Our goal is a crystal with a density of 3.347 g/cm³, allowing 0.400 g/cm³ either way. There are 13 crystals of space group P-6m2 to choose from, and each calculation, done with SCAN in VASP, covers one of them. We already know the mean atomic mass of every candidate, as listed below.

| candidate | mean atomic mass (u) |
|---|---|
| ScV2N2Cl | 35.05 |
| Li2CdSn | 61.25 |
| Cd4CuAs3 | 92.24 |
| MgCdAsCl | 61.77 |
| Co3Ir | 92.25 |
| Ti4AlInC2 | 44.66 |
| ScV2BrN2 | 42.46 |
| Ti2W3N5 | 71.73 |
| NiPtRu2 | 113.98 |
| MgTi4InC2 | 44.33 |
| TiTaC2 | 63.21 |
| SiC | 20.05 |
| Li2CdSi | 38.59 |

Among crystals of space group P-6m2, a higher mean atomic mass has mostly gone with a higher density in earlier results, which tells us where to look. We start with TiTaC2, which gives 9.643 g/cm³. That's above the target. Next is SiC, whose mean atomic mass is lower at 20.05 u, and it gives 3.057 g/cm³. This crystal meets the target, and we have found it after two runs.